The goal is a crystal with a formation energy of -0.62 eV/atom, within 0.03 eV/atom. The candidates are 9 crystals that contain silicon. We compute them one after another with PBEsol in VASP.

For each candidate, the volume per atom is known from previous calculations. These values are shown below.

| candidate | volume per atom (Å³) |
|---|---|
| Co3Si2 (P-6m2) | 11.488 |
| InNiSi (I4mm) | 15.658 |
| VRuSi (half-Heusler) | 15.103 |
| BaIn2Si2 (P4mm) | 30.869 |
| SiPbO3 (cubic perovskite) | 10.184 |
| Ni3PtSi4 (Pm) | 12.615 |
| TaCr3Si4 (R3) | 12.820 |
| Al2Ru3Si (P-3m1) | 12.789 |
| Ta5AlSiC3 (R3m) | 13.238 |

The choice of candidates follows a trend in earlier results for crystals that contain silicon. There, a larger volume per atom mostly comes with a higher formation energy.

We compute InNiSi first and obtain -0.03 eV/atom. The value lies above the target, so we move to a smaller volume per atom. SiPbO3 has 10.184 Å³ and gives -1.95 eV/atom. A linear estimate from the last two results suggests a volume per atom near 13.976 Å³. The closest remaining candidate is Ta5AlSiC3, with 13.238 Å³. Its result is -0.60 eV/atom. This crystal is therefore the one sought, and the search ends.